# Which of the films with (111) faces has the wanted work function

The target was a work function of 4.00 eV, within 0.04 eV. The candidates were 10 films with (111) faces. I calculated one at a time, with r2SCAN in the unnamed plane-wave code. These are the mean nearest-neighbour distances from earlier calculations, one per candidate.

```
candidate   crystal structure                    film  mean nearest-neighbour distance (Å)
TiGa3(111)         Cu3Au type                   4.5 Å                                2.682
Th3Na(111)         Cu3Au type                  14.3 Å                                3.436
HfRh3(111)         Cu3Au type                   6.7 Å                                2.708
YSn3(111)          Cu3Au type                   5.4 Å                                3.272
Cu(111)                   fcc                  10.3 Å                                2.515
In3Sn(111)                  –  9 Å, Sn at the surface                                3.054
Al(111)                   fcc                  16.3 Å                                2.822
MnPt3(111)         Cu3Au type                   6.8 Å                                2.738
W2Mo9(111)                  –  10 Å, W at the surface                                2.584
Co(111)                   fcc                   4.1 Å                                2.361
```

Among films with (111) faces, a larger mean nearest-neighbour distance mostly goes with a smaller work function. That guides the choice here. Al(111) came first, with a result of 4.08 eV. Too high. Next was In3Sn(111), with a larger mean nearest-neighbour distance of 3.054 Å. The result was 4.31 eV. The result for In3Sn(111) moved away from the target, against the rule of thumb. So mean nearest-neighbour distance isn't all that counts. I carried on with the search. To bring the value down, we move to YSn3(111), which has a larger mean nearest-neighbour distance (3.272 Å). Its result is 4.02 eV. This one fits, so I stopped here.